For SrTiO3 (R-3), the question is which biaxial strain in the (10-10) plane brings the static permittivity to 15.9 within 0.1. Calculations with r2SCAN in the unnamed code were used to find out. It should be said that runs could only be carried out at -1.5, 0, +1.5 and +3 %, and no intermediate settings were considered.

I started at 0 %, which gives 16.6.

The result is too high, and a second point is needed to know which way to go. At -1.5 % the value is 15.9.

This is within the tolerance, so the search ended here.